The task is to find, among 10 films with (10-10) faces, a crystal with an ionisation energy of 4.98 eV, give or take 0.10 eV. We compute the candidates one by one with LDA in CP2K 2026.2. All crystal structures had been relaxed with r2SCAN before these calculations. Here is the band gap of each candidate, taken from earlier calculations.

```
candidate          crystal structure              film  band gap (eV)
Al5GaN6(10-10)                  P31m             9.4 Å            2.9
Al2GaB3N6(10-10)                P31m             4.3 Å            1.8
Cs2ScCoBr6(10-10)              P-3m1             6.6 Å            0.6
InSb(10-10)                 wurtzite            15.9 Å            0.3
Ge3Sn(10-10)                   P-3m1  14.4 Å, H-capped            0.2
MgTe(10-10)                 wurtzite             7.9 Å            2.4
ZnTe(10-10)                   P6_3mc             3.7 Å            1.9
MgS(10-10)                    P6_3mc             3.5 Å            1.0
Mg3Se2S(10-10)                 P-3m1             9.8 Å            0.4
ZrSiC2(10-10)                 P6_3mc            14.2 Å            0.2
```

Earlier results for films with (10-10) faces show that a larger band gap mostly goes with a higher ionisation energy. This guides the choice. We start with ZrSiC2(10-10), which gives 3.52 eV. This is too low, so we pick a crystal with a larger band gap: Al2GaB3N6(10-10), at 1.8 eV. It gives 5.21 eV. Too high. Next is MgS(10-10), whose band gap is smaller, at 1.0 eV. The result is 4.78 eV. No crystal was found. The wanted band gap should fall between 1.0 eV and 1.8 eV, going by the results and the rule behind the search. None of the remaining candidates falls there. MgS(10-10) came closest, with 4.78 eV. The target was 4.98 eV.